On the biaxial strain in the (0001) plane required for a given minimum direct gap of Si3Ge3N8 (P-6)

At what biaxial strain in the (0001) plane does the minimum direct gap of Si3Ge3N8 (P-6) reach 3.347 eV, to within 0.010 eV? This question is addressed here by calculations with PBEsol in Quantum ESPRESSO 7.5. The set of settings at which calculations were possible is limited to -3, -2, -1 and 0 %.

The starting point is 0 %, for which the calculation returns 3.178 eV.

A value that is too low at an extreme setting leaves only one direction open. Accordingly, −2 % was examined next, and it gave 3.430 eV.

On a linear estimate from the last two points, the target should be reached at roughly −1.3 %. At −1 %, the nearest setting available, the calculation gives 3.340 eV.

With this result inside the tolerance, the search is complete after three runs.

The complete sequence of runs is given in the table that follows, beginning with the earliest.

| strain (%) | minimum direct gap (eV) |
|---|---|
| 0 | 3.178 |
| −2 | 3.430 |
| −1 | 3.340 |